The aim is to find the thickness of a film with (110) faces that gives Ta (bcc) a mean nearest-neighbour distance of 2.7241 Å, within 0.0050 Å. This is worked out with a series of calculations using spline MEAM in LAMMPS 22 Jul 2025. The possible settings are 7, 9.3, 11.6 and 13.9 Å. Runs at other values are not an option.

To begin with, a run at 9.3 Å gives 2.6921 Å. That is too low, and a single run does not show which way to go, so the next run is at 13.9 Å. It gives 2.7428 Å. With the target caught between 9.3 Å and 13.9 Å, 11.6 Å is the natural next step. It gives 2.7247 Å. With this result inside the tolerance, the search is complete after three runs.